## Which strain along [100] under uniaxial stress gives Mo2C (Pbcn) the wanted volume per atom

Which strain along [100] under uniaxial stress puts the volume per atom of Mo2C (Pbcn) at 12.48 Å³, allowing 0.01 Å³ either way? Runs with PET-MAD-S 1.6 in UPET 0.3.1 provide the answer. Runs were possible at a fixed set of values, namely -3, -1.5, 0, +1.5 and +3 %.

At 0 %, the first calculation yields 12.44 Å³. A known effect guides the next step: stretching a crystal usually gives it more volume. The value so far is too low. So the search moves to +3 %. That run gives 12.53 Å³. Following a straight line through the last two points leads to about +1.3 %. The nearest setting on offer is +1.5 %, and it yields 12.48 Å³. The value falls within the tolerance. With three runs, the search is complete.